This search covers 9 crystals of space group P2/m. The aim is an effective hole mass of 0.838 mₑ, with a tolerance of 0.020 mₑ, and the effective hole mass is computed with PBE+D3(BJ) in VASP for one candidate at a time.

We start from the band gap of each candidate, which earlier calculations provide:

```
candidate,band gap (eV)
ScAgI4,0.813
LiBiH4O4,1.676
BiSbTeSe2,0.321
ZrSn3S8,0.464
MgPb3I8,2.410
SnPbI4,1.876
WMoTeSe3,0.694
Sn2Se3S,0.532
ZrHfS4,0.715
```

Earlier results for crystals of space group P2/m show that those with a larger band gap mostly have a larger effective hole mass. We use this to guide the choice of candidates.

For the first candidate, WMoTeSe3, the result is 1.093 mₑ.

The result is above the target, which points to a crystal with a smaller band gap. Next is BiSbTeSe2 (0.321 eV), giving 0.126 mₑ.

A straight line through the last two results puts the target at a band gap of about 0.596 eV. Of the remaining candidates, Sn2Se3S (0.532 eV) comes nearest, and it gives 0.671 mₑ.

After three runs, we stop here without a suitable crystal. To meet the target of 0.838 mₑ, the band gap should lie between 0.532 eV and 0.694 eV, as both our results and the search rule indicate. No remaining candidate has band gap in that interval. The closest we came was Sn2Se3S, with 0.671 mₑ.